# Density of ZrTaNb2Si8 (C222) as a function of biaxial strain in the (001) plane

A target density of 6.228 g/cm³, with a tolerance of 0.020 g/cm³, is set for ZrTaNb2Si8 (C222). The required biaxial strain in the (001) plane is located by calculations with PBE in VASP 6.6.1. No settings other than 0, +1.2, +2.4 and +3.6 % can be used for runs.

At +2.4 %, a value of 6.012 g/cm³ is obtained in the first run.
The value obtained so far is too low. Since stretching a crystal usually lowers its density, 0 % was run next, and 6.229 g/cm³ was obtained.
This is within the tolerance, and the search ends after two runs.